Which of 10 films that contain arsenic has a band gap of 1.7 eV, within 0.1 eV? To find out, the band gap was calculated for one candidate after another with r2SCAN+D3(BJ)-ATM in the unnamed code.

The mean nearest-neighbour distance of each candidate is already known from earlier calculations and is listed in the table below.

| candidate | crystal structure | film | mean nearest-neighbour distance (Å) |
|---|---|---|---|
| Ga2InAs3(100) | Imm2 | 6.1 Å | 2.4662 |
| Sr2ZnAsP(110) | Cmc2_1 | 16.3 Å | 2.6467 |
| Al6As5P(10-10) | P31m | 6.0 Å | 2.4058 |
| NbSiAs(100) | P4/nmm | 8.7 Å | 2.5680 |
| AlGa2As3(100) | Imm2 | 10.0 Å | 2.4298 |
| In2AgAsSe2(100) | I-4m2 | 10.7 Å | 2.5934 |
| BaCd2As2(10-11) | P-3m1 | 13.9 Å | 2.7988 |
| Ga2BSbAs2(11-20) | P3m1 | 7.8 Å | 2.2643 |
| CdGeAs2(110) | I-42d | 16.8 Å | 2.4681 |
| Ag3AsS4(100) | Pmn2_1 | 3.9 Å | 2.2517 |

The choice of candidates was guided by earlier results for films that contain arsenic, in which a larger mean nearest-neighbour distance is mostly accompanied by a smaller band gap.

I began with AlGa2As3(100), which gives 1.1 eV. The result falls short of the target, so Ag3AsS4(100) was chosen for its smaller mean nearest-neighbour distance (2.2517 Å). It gives 1.7 eV. As this falls within the tolerance, this crystal is the one sought, and no further crystals were examined.